We sought the biaxial strain in the (001) plane at which the in-plane stress of NiPtGe2 (Pmc2_1) reaches 2.22 GPa, within 0.30 GPa, using PET-MAD-S 1.6 calculations in UPET 0.3.1. Runs can be carried out only at -2.4, -1.2, +1.2 and +2.4 %, with no intermediate settings.

The first run, at -1.2 %, gives -1.71 GPa. So far the value is too low. It is known that more stretching needs more tensile stress, and the search therefore continues with +2.4 %, for which we obtain 2.30 GPa. The value is within the tolerance, which ends the search. An exact value of 2.22 GPa would correspond, by interpolation, to about +2.33 %.